**Finding the pressure that gives YAgO2 (P6_3/mmc) a target density**

Search for YAgO2 (P6_3/mmc): at what pressure is the density equal to 6.481 g/cm³, within 0.030 g/cm³? Each run is a PBEsol calculation in CP2K. Runs are available only at 0, 4, 8, 12 and 16 GPa.

Starting at 0 GPa gives 5.794 g/cm³.

Current value: too low. It is known that pressure raises the density. That points to 4 GPa, which gives 5.989 g/cm³.

The last step moved toward the target but stopped short. A run further on, at 8 GPa, gives 6.168 g/cm³.

The last two runs, joined by a straight line, point to about 15.0 GPa. The closest available setting is 16 GPa, which gives 6.490 g/cm³.

That is close enough to 6.481 g/cm³. Search done after four runs.

The runs above are collected in the following table, oldest first.

```
pressure (GPa)  density (g/cm³)
0                         5.794
4                         5.989
8                         6.168
16                        6.490
```